**Target band gap of CdSe (wurtzite) and the corresponding pressure**

Calculations with WC in FLEUR were used to find the pressure at which CdSe (wurtzite) attains a band gap of 0.63 eV, within 0.01 eV. Relaxation of the crystal structures had been carried out with r2SCAN before these calculations. Runs are restricted to the settings 0, 2, 4, 6 and 8 GPa.

Initially, a value of 0.45 eV was obtained at 0 GPa. With the first run placed at the end of the range and its value found to be too low, the settings on one side were excluded. The calculation at 2 GPa followed and gave 0.52 eV. By a linear estimate, the target is reached at about 5.1 GPa. The run at the nearest setting, 6 GPa, yielded 0.63 eV. The target of 0.63 eV was thus met within the tolerance, and no further runs were made.